Here's a search for the biaxial strain in the (010) plane at which AlGa3P4 (Cm) has an in-plane stress of 2.6 GPa (tolerance 0.4 GPa). All runs are r2SCAN, done in VASP. Only -2, -1, +1 and +2 % are available as settings for the runs, so intermediate values can't be checked directly.

I started at −1 % and got −2.0 GPa. The current value is too low, and more stretching needs more tensile stress. That makes +1 % the sensible next step. It gave 1.9 GPa. That was a step in the right direction but too small. At +2 %, further on, the result is 3.8 GPa. No setting hits the target here. +1 % and +2 % are neighbours, and 2.6 GPa lies between their results, but neither lands within the tolerance. The closest is +1 %, with 1.9 GPa. A straight line between the two results reaches 2.6 GPa at about +1.4 %.

Below is the full list of runs, in the same order as they were carried out.

```
strain (%)  in-plane stress (GPa)
−1                           −2.0
1                             1.9
2                             3.8
```